At which pressure does the lattice parameter b of Al5CoNi2Ru (Pmm2) reach 3.9825 Å, to within 0.0080 Å? Calculations with PBEsol in VASP 6.6.1 can answer that. Here the choice is restricted: a run can be set up at 0, 4, 8 and 16 GPa, but nowhere else.

The search opens at 0 GPa, with a result of 4.1412 Å.

It is well established that pressure usually shortens the lattice parameters. Given that the current value is too high, 8 GPa is the natural next choice, and it yields 4.0547 Å.

Going by a straight line through the last two runs, the target should be near 14.7 GPa. The nearest setting, 16 GPa, produces 3.9843 Å.

With that, the target of 3.9825 Å is met within the tolerance after three runs.

All the runs mentioned so far appear in the table below, listed in the order in which they were made.

| pressure (GPa) | b (Å) |
|---|---|
| 0 | 4.1412 |
| 8 | 4.0547 |
| 16 | 3.9843 |